Finding a crystal with a given transverse speed of sound among crystals that contain carbon

Which of 11 crystals that contain carbon has a transverse speed of sound of 5.14 km/s, within 0.09 km/s? We calculate the transverse speed of sound with PET-OMAD-S in UPET 0.3.1, one candidate at a time. The table below lists the mean atomic mass of each candidate, which is already known.

| candidate | mean atomic mass (u) |
|---|---|
| Nb3B2C (Amm2) | 52.06 |
| Si5GeSnC5 (R3) | 32.65 |
| TiTaNb2C2 (P3m1) | 73.11 |
| Hf3TiC4 (Pm-3m) | 78.92 |
| Hf2CN (P4/mmm) | 95.75 |
| W2Si3C5 (I-4m2) | 51.20 |
| ZrTa6C7 (Immm) | 90.07 |
| ZrNb3C4 (Pm-3m) | 52.25 |
| SiSnC2 (R3m) | 42.70 |
| NbVCO (R3m) | 42.96 |
| Si3C5 (P-43m) | 18.04 |

To choose the next candidate, we use a trend seen in earlier results for crystals that contain carbon: those with a higher mean atomic mass mostly have a lower transverse speed of sound.

We start with ZrTa6C7. Its transverse speed of sound is 3.41 km/s.

The value is too low, so we choose TiTaNb2C2, which has a lower mean atomic mass of 73.11 u. The calculation gives 2.84 km/s.

TiTaNb2C2 does not follow the rule of thumb and moves us away from the target. The mean atomic mass is only a rough guide, so we carry on. We need a higher result, which points to a lower mean atomic mass. Si5GeSnC5, with 32.65 u, gives 5.16 km/s.

This is within the tolerance, so this crystal is the one we were looking for.